Calculations with RPBE in SIESTA are used to find the pressure for which LiLaTi2O6 (I-42m) attains a lattice parameter a of 5.4057 Å, to within 0.0030 Å. The settings considered here are restricted to 0, 1.5, 3 and 4.5 GPa.

A first calculation at 0 GPa gives 5.4663 Å. It is known that pressure usually shortens the lattice parameters. With the current value too high, the calculation was therefore repeated at 1.5 GPa, which yielded 5.4464 Å. A straight line through the last two runs reaches the target at about 4.6 GPa. The nearest available setting, 4.5 GPa, gives 5.4073 Å. This lies within the tolerance, and the search was concluded after three runs.

All runs described above are listed in the table below in the order in which they were performed.

| pressure (GPa) | a (Å) |
|---|---|
| 0 | 5.4663 |
| 1.5 | 5.4464 |
| 4.5 | 5.4073 |